**Tuning the minimum direct gap of CsPbIBr2 (P4/mmm) by adjusting the strain along [110] under uniaxial stress**

Calculations with GLLB-SC, run in GPAW 26.7.0, are used to find the strain along [110] under uniaxial stress that brings the minimum direct gap of CsPbIBr2 (P4/mmm) to 2.403 eV, allowing 0.004 eV either way. Before any of these values were calculated, the structures were relaxed using PBEsol. Any answer has to come from a short list, since runs are available at -1.6, -0.8, 0, +0.8 and +1.6 % and nowhere in between.

Starting at 0 %, we obtain 2.360 eV.

That is too low, and a single run does not show which way to go, so a second is made at +1.6 %. It gives 2.405 eV. Close enough to the target of 2.403 eV, that result ends the search.